**The minimum direct gap of crystals of space group Cm and the search for a target value**

Here 15 crystals of space group Cm are screened for a minimum direct gap of 1.77 eV, within 0.08 eV. The minimum direct gap of each candidate is computed separately with revTPSS in VASP. The crystal structures had been relaxed with PBEsol before these calculations. For all candidates, the mean atomic mass is known in advance. It is listed in the following table.

\begin{tabular}{lr}
\hline
candidate & mean atomic mass (u) \\
\hline
Al3GaIn2N6 & 39 \\
ScGa2In3N6 & 51 \\
YSc2Al3N6 & 29 \\
AlGa4As2P3 & 55 \\
Sc3AlIn2N6 & 40 \\
AlIn3O6 & 47 \\
YSc2GaN4 & 38 \\
Ca5CdO6 & 34 \\
Al2AsN & 36 \\
GaIn2Sb3N6 & 62 \\
Y3AlO6 & 39 \\
Sc2AsN & 45 \\
YSc2InN4 & 44 \\
RbGeI2Br & 98 \\
Ga5SbAs4 & 77 \\
\hline
\end{tabular}

Earlier results for crystals of space group Cm show that those with a higher mean atomic mass mostly have a smaller minimum direct gap. This guides the choice of candidates.

The first candidate, YSc2InN4, gives 0.75 eV. A result that is too low calls for a lower mean atomic mass. The candidate YSc2Al3N6 has 29 u. It yields 2.64 eV. A straight line through the last two results puts the target at a mean atomic mass of about 36 u. Of the crystals left, Al2AsN comes nearest (36 u) and gives 1.82 eV. This value is within the tolerance. The search thus ends after three runs with this crystal.